For CoCu (WC type), the Fermi velocity should come to 3.35 ×10⁵ m/s, within 0.01 ×10⁵ m/s. Calculations with WC in PySCF determine the biaxial strain in the (11-20) plane needed. The geometries come from an earlier relaxation with PBEsol. Calculations are available only at the following settings: -2.4, -1.6, -0.8 and 0 %.

Starting at 0 %, the run gives 3.48 ×10⁵ m/s. Starting at an extreme setting gave a value above the target. The remaining candidates therefore all lie on one side, and −0.8 % is tried next. The result is 3.44 ×10⁵ m/s. Drawing a straight line through the last two results puts the target near −2.60 %. At the nearest setting, −2.4 %, the result is 3.36 ×10⁵ m/s. The result is close enough to the target of 3.35 ×10⁵ m/s, and the search stops here.